## A crystal with a target density among crystals of space group P-3m1

This section asks which of 10 crystals of space group P-3m1 reaches a density of 5.989 g/cm³, to within 0.200 g/cm³. Candidates are calculated one by one with PBE in the unnamed plane-wave code.

The following table lists the mean atomic mass, which is known for every candidate.

```
candidate  mean atomic mass (u)
Al3Pt                        69
Ca2Ti2N                      38
Al3FeCo2                     42
Sc2Ta                        90
Pt2Br3                      126
HfSi3O2                      49
YPdF2                        58
Al5GaN6                      24
Bi2Te3                      160
Mg2S3                        29
```

Within crystals of space group P-3m1, earlier results show a trend. Those whose mean atomic mass is higher mostly have a density that is higher. This trend guides which candidate is taken next.

The first candidate, Bi2Te3, gives 7.024 g/cm³.

Since the result is too high, Pt2Br3 is chosen next for its lower mean atomic mass of 126 u. It yields 8.392 g/cm³.

The rule of thumb fails for Pt2Br3, whose result moved away from the target. The mean atomic mass does not determine everything. Since the result lies above the target, a crystal with a lower mean atomic mass is taken next: Al3Pt, at 69 u, which gives 6.159 g/cm³.

With this result, the target of 5.989 g/cm³ is met within the tolerance. The crystal sought has thus been found.